Among 16 crystals of three elements, I looked for one with a volume per atom of 14.091 Å³ (within 0.900 Å³), calculating the candidates one after another with SevenNet-l3i5 in SevenNet. For all candidates the mean atomic mass is known in advance, as shown in the following table.

| candidate | structure | mean atomic mass (u) |
|---|---|---|
| ZnGeN2 | R3m | 41.5 |
| Zr3Hf3O2 | P312 | 105.1 |
| In2SbP | P3m1 | 95.6 |
| TaAlO4 | I-4m2 | 45.3 |
| ZrGeO4 | P2_1/c | 38.0 |
| CdCoO3 | R-3 | 43.9 |
| Al4CuRu | Cmmm | 45.4 |
| Mg5TeS4 | I4/m | 37.7 |
| AlIn3Sb4 | Pm | 107.3 |
| NiPd2Sn | P4/mmm | 97.6 |
| ZrTi3N4 | R-3m | 36.4 |
| KBiO2 | R-3m | 70.0 |
| SrScIr4 | F-43m | 150.2 |
| ReMoO6 | Pmm2 | 47.3 |
| AlBN2 | Pmn2_1 | 16.5 |
| ZrTi4N5 | Immm | 35.3 |

In earlier results for crystals of three elements, those with a higher mean atomic mass have mostly had a larger volume per atom as well, and this guides the choice here.

1. The first candidate is In2SbP, and its volume per atom comes out at 31.639 Å³.
2. Being too high, this calls for a candidate with a mean atomic mass that is lower. AlBN2, at 16.5 u, gives 8.145 Å³.
3. From a straight line through the last two points, the target should lie at a mean atomic mass of around 36.5 u. ZrTi3N4, at 36.4 u, is the closest of those left and gives 10.240 Å³.
4. The last two results, joined by a straight line, suggest a mean atomic mass of about 73.0 u. That makes KBiO2 the next choice, with 70.0 u, and it returns 18.005 Å³.
5. Drawing a straight line through the two most recent results suggests a mean atomic mass near 53.1 u, so the next candidate is ReMoO6, with 47.3 u, which yields 13.930 Å³.

This is the one we were after, which ends the search after five runs.